Goal: find the pressure that brings the elastic constant C11 of ZnS (zinc blende) to 132.3 GPa, give or take 2.0 GPa. Method: PET-OMAD-S, code: UPET. The setup allows runs at 0, 2.5, 5, 7.5 and 10 GPa and at nothing in between.

At 0 GPa the result is 102.4 GPa. With the first run at an end of the range and its value too low, there is just one side left to search. Next in line is 5 GPa, giving 122.7 GPa. A straight line through the last two runs reaches the target at about 7.4 GPa. The nearest setting we can use is 7.5 GPa, and it gives 132.8 GPa. The result lies within the tolerance, and we stop the search at this point.